### Tuning the mean nearest-neighbour distance of Hf3Nb2N5 (R-3m) by pressure

At which pressure does the mean nearest-neighbour distance of Hf3Nb2N5 (R-3m) equal 2.2221 Å, within 0.0010 Å? r2SCAN calculations in VASP 6.6.1 are used to answer this. Runs are available at 0, 3, 6 and 12 GPa and at no intermediate or further settings.

A first run at 0 GPa results in 2.2286 Å.

It is known that pressure usually brings the atoms closer together. With the current value too high, this points to 3 GPa as the next setting. The run gave 2.2217 Å. This is within the tolerance, so the search ends after two runs.